Candidates: 12 crystals of four elements. Target: a bulk modulus of 182.03 GPa, within 6.00 GPa. Method PET-OMat-S, code UPET, one candidate per run. Previously calculated mean nearest-neighbour distance for each candidate:

| candidate | structure | mean nearest-neighbour distance (Å) |
|---|---|---|
| Ti2VCN2 | P-3m1 | 2.111 |
| Y4CdAs4S | R3m | 2.718 |
| Al2InB3As6 | Cm | 2.212 |
| GaInBiAs | R3m | 2.614 |
| NiCuTeSe | R3m | 2.547 |
| TaVMoO8 | P1 | 1.791 |
| Fe2NiBi3S8 | R3m | 2.407 |
| NbV2RuO8 | C2/m | 1.966 |
| CoCuSnBi | P3m1 | 2.588 |
| In5Ni2Ag2Bi | P3m1 | 2.796 |
| Al3Ga2As3P2 | Cm | 2.418 |
| VAlHN2 | P-6m2 | 1.831 |

Earlier results for crystals of four elements show that those with a larger mean nearest-neighbour distance mostly have a lower bulk modulus. This guides the choice.

The search starts with Y4CdAs4S, which gives 45.31 GPa. To bring the value up, Ti2VCN2 is taken next, with a smaller mean nearest-neighbour distance of 2.111 Å. It gives 271.26 GPa. From the last two points, a linear estimate points to a mean nearest-neighbour distance of roughly 2.351 Å. Fe2NiBi3S8, with 2.407 Å, is the nearest candidate left. Its result is 56.54 GPa. A linear estimate from the last two results gives a mean nearest-neighbour distance of about 2.234 Å. The closest remaining candidate is Al2InB3As6 (2.212 Å), which yields 78.03 GPa. After four runs, no match was found. The results so far and the rule that guided the search place the wanted mean nearest-neighbour distance between 2.111 Å and 2.212 Å, and no untried candidate falls in that range. The closest result was that of Ti2VCN2, at 271.26 GPa.